**A search among crystals of two elements for a wanted minimum direct gap**

There are 10 crystals of two elements to choose from. The aim is a minimum direct gap of 1.31 eV, within 0.20 eV. Candidates are calculated one after the other with revPBE+D3(BJ) in GPAW 26.7.0. The crystal structures had been relaxed beforehand with PBE.

The mean atomic mass requires no new calculation. The table shows it for every candidate.

| candidate | structure | mean atomic mass (u) |
|---|---|---|
| GaN | wurtzite | 41.9 |
| Na2O | Pn-3m | 20.7 |
| InP | wurtzite | 72.9 |
| ZnS | P6_3mc | 48.7 |
| BSb | zinc blende | 66.3 |
| Cu2O | Pn-3m | 47.7 |
| BeO | wurtzite | 12.5 |
| BeS | wurtzite | 20.5 |
| AlSb | zinc blende | 74.4 |
| BeSe | wurtzite | 44.0 |

We draw on earlier results for crystals of two elements. In these, a higher mean atomic mass usually comes with a smaller minimum direct gap. The search is guided accordingly.

First, BSb is calculated. Its minimum direct gap is 2.91 eV.

This is too high. The next candidate should have a higher mean atomic mass. We take AlSb, with a mean atomic mass of 74.4 u. It gives 1.40 eV.

With this result the target is met. The search ends here.